**The in-plane stress of TaNbC (P-3m1) as a function of biaxial strain in the (11-20) plane**

The aim is to find the biaxial strain in the (11-20) plane that brings the in-plane stress of TaNbC (P-3m1) to -7.5 GPa, within 0.7 GPa. Each run is an optB86b-vdW calculation in VASP. For reference, the available settings are -1.5, -0.75, +0.75 and +1.5 %, and no others.

The search starts at +1.5 %, with a result of 7.2 GPa. It is known that more stretching needs more tensile stress. With the current value too high, the next setting to try is +0.75 %, which yields 3.7 GPa.

A linear estimate from the last two runs puts the target near -1.65 %. The closest setting that can be used is -1.5 %, and it gives -7.6 GPa. That is close enough to the target of -7.5 GPa, and the search stops here.